## Search over strain along [0001] under uniaxial stress for a target mean nearest-neighbour distance in YSc2In2N5 (R3m)

Calculations with PET-OMAD-S in UPET were used to determine at which strain along [0001] under uniaxial stress the mean nearest-neighbour distance of YSc2In2N5 (R3m) comes to 2.2916 Å, within 0.0005 Å. Runs are available at 0, +0.75, +1.5 and +2.25 % and at no other settings, which means the setting in question can only be one of these.

The first run, at 0 %, gives 2.2887 Å. It is known that stretching a crystal usually moves its atoms apart. With the current value too low, this pointed the search toward +1.5 %, and the run there gave 2.2951 Å. A linear estimate from the last two results places the target near +0.68 %. The closest setting available is +0.75 %, where the value is 2.2918 Å. That is close enough to 2.2916 Å to fall within the tolerance, and no further runs were needed.